For Si3N4 (I-43d), the question is which strain along [111] under uniaxial stress yields a density of 3.445 g/cm³ within 0.004 g/cm³. Calculations with PBEsol, carried out in the unnamed code, provide the answer. Calculations are available only at the following settings: -2, -1, 0, +1 and +2 %.

The search opens with a run at 0 %, which gives 3.465 g/cm³. The current value is too high, and the physics offers a clear guide here: stretching a crystal usually lowers its density. Following this, the search turns to +2 %, where the value is 3.421 g/cm³. From a linear estimate based on the last two runs, the target should lie near +0.9 %. A run at the nearest available setting, +1 %, gives 3.443 g/cm³. The value falls within the tolerance, and the search stops here, having used three runs.